The question here is at which biaxial strain in the (001) plane the volume per atom of Co3Pd (C2/m) reaches 12.33 Å³, within 0.03 Å³, and we answer it with MACE-MPA-0 calculations in MACE. What we have to work with is a fixed set of settings, namely -1.5, -0.75, 0, +0.75 and +1.5 %.

We start at −1.5 %, which gives 11.96 Å³. What we have so far is too low. Physics helps here: stretching a crystal usually gives it more volume. Following that, the next setting is 0 %, and it gives 12.21 Å³. Drawing a straight line through the last two points puts the target near +0.72 %, so we go to +0.75 %, the closest available setting, and get 12.34 Å³. That is close enough, and with three runs made the search is finished.

If you want the whole sequence at a glance, every run so far is in the table below, in the order it was made.

```
strain (%)	volume per atom (Å³)
-1.5	11.96
0	12.21
0.75	12.34
```